Problem: find a crystal among 9 films with (11-20) faces with an ionisation energy of 5.134 eV, within 0.090 eV. Method: calculate the ionisation energy with LDA in SIESTA, candidate by candidate. These calculations use structures that had already been relaxed with HSE06. From earlier calculations we know the band gap of each candidate. These values are collected below.

```
candidate,crystal structure,film,band gap (eV)
Zn2Cd2SeS3(11-20),R3m,6.0 Å,2.00
RbGaSbH(11-20),P3m1,6.5 Å,0.99
CuScO2(11-20),R-3m,8.0 Å,2.27
BaMg2As2(11-20),P-3m1,6.7 Å,0.59
ZnHgS2(11-20),R3m,5.9 Å,1.75
ZnInAsTe(11-20),R3m,8.6 Å,1.10
ZnInAsSe(11-20),R3m,16.7 Å,0.80
Mg3N2(11-20),R-3c,8.1 Å,0.57
MgSnPbSe3(11-20),P3m1,4.1 Å,1.78
```

For films with (11-20) faces, earlier results show that band gap and ionisation energy mostly rise together: a larger band gap usually means a higher ionisation energy. The choice follows from this.

1. The first candidate is BaMg2As2(11-20), with an ionisation energy of 3.668 eV.
2. The value falls short of the target, which points to a crystal with a larger band gap. ZnHgS2(11-20) has 1.75 eV, and its calculation gives 6.032 eV.
3. The value exceeds the target, which points to a crystal with a smaller band gap. RbGaSbH(11-20) has 0.99 eV, and its calculation gives 3.672 eV.
4. This is too low, so the next candidate should have a larger band gap: ZnInAsTe(11-20), with 1.10 eV. It gives 5.211 eV.

Its value matches the target of 5.134 eV within the tolerance, and the search stops after four runs.